Finding the strain along [100] under uniaxial stress that gives AlInSbP (Pmm2) a desired volume per atom

At which strain along [100] under uniaxial stress does the volume per atom of AlInSbP (Pmm2) come to 28.544 Å³, within a tolerance of 0.020 Å³? To answer this, a series of optB88-vdW calculations was run in SIESTA. Calculations are available only at 0, +0.75, +1.5 and +2.25 %, so the answer can be given only in terms of these settings.

The first run, at 0 %, gives 28.349 Å³. The present value is too low. Given that stretching a crystal usually gives it more volume, the appropriate step is towards +1.5 %, and the run at that setting returned 28.552 Å³. With this value inside the tolerance, the search is complete, having taken two runs in total. If one interpolates between the runs, exactly 28.544 Å³ is expected at about +1.441 %.